## Setting the in-plane stress of TaMoSi3Ge (Amm2) by adjusting the biaxial strain in the (001) plane

This page records a search for the biaxial strain in the (001) plane at which the in-plane stress of TaMoSi3Ge (Amm2) comes to -6.2 GPa, with a tolerance of 0.6 GPa. All runs use PET-OMAD-S in UPET 0.3.1. The runs are restricted to -1.5, -0.75, +0.75 and +1.5 %. No other settings can be used.

A first calculation at +1.5 % yields 5.3 GPa. The current value is too high. It is known that more stretching needs more tensile stress, so -0.75 % is the sensible next step. The run at -0.75 % gives -2.8 GPa. A linear estimate from the last two runs gives about -1.69 %. The nearest setting we can use is -1.5 %, and it yields -5.8 GPa. That is within the tolerance, and the search is complete.

The runs mentioned on this page are tabulated below in the sequence they were done.

| strain (%) | in-plane stress (GPa) |
|---|---|
| 1.5 | 5.3 |
| -0.75 | -2.8 |
| -1.5 | -5.8 |